Target: volume per atom of BaSb2 (P2_1/m) equal to 34.24 Å³ (tolerance 0.03 Å³). Varied: strain along [001] under uniaxial stress. Method: PBEsol, VASP. The data set contains runs at -2.4, -1.2, 0, +1.2 and +2.4 % and at no other settings.

At 0 %, the first calculation yields 34.05 Å³. Value so far: too low. Physically, stretching a crystal usually gives it more volume. The search therefore moves to +1.2 %, with the result 34.22 Å³. That lies within the tolerance, so no further runs are made.